### Finding a crystal with a set shear modulus among crystals of space group P312

Out of 10 crystals of space group P312, we wanted the one whose shear modulus is 36.7 GPa, give or take 3.0 GPa. Each candidate was calculated in turn with r2SCAN, using the unnamed code. Earlier calculations give the formation energy for every candidate, listed here:

```json
[
  {"candidate": "SrMnSeO6", "formation energy (eV/atom)": -1.829},
  {"candidate": "BaNbSbO6", "formation energy (eV/atom)": -2.552},
  {"candidate": "SrMnWO6", "formation energy (eV/atom)": -2.552},
  {"candidate": "TaAl10W", "formation energy (eV/atom)": -0.193},
  {"candidate": "NbAl10W", "formation energy (eV/atom)": -0.218},
  {"candidate": "SrMnSO6", "formation energy (eV/atom)": -1.940},
  {"candidate": "Ta6CN2", "formation energy (eV/atom)": -0.940},
  {"candidate": "SrBiSbO6", "formation energy (eV/atom)": -1.783},
  {"candidate": "SrMnTeO6", "formation energy (eV/atom)": -2.052},
  {"candidate": "Al10WMo", "formation energy (eV/atom)": -0.226}
]
```

Earlier results for crystals of space group P312 show that those with a higher formation energy mostly have a higher shear modulus. That gives a sensible way to choose which candidate to try. The search begins with NbAl10W. Its shear modulus is 96.2 GPa. The result is above the target. I therefore moved to a crystal with a lower formation energy, namely SrMnSeO6 (-1.829 eV/atom), which gives 59.0 GPa. That is too high, so the next candidate should have a lower formation energy: BaNbSbO6, with a formation energy of -2.552 eV/atom. It gives 38.0 GPa. That is close enough to 36.7 GPa, so the search stops with this crystal.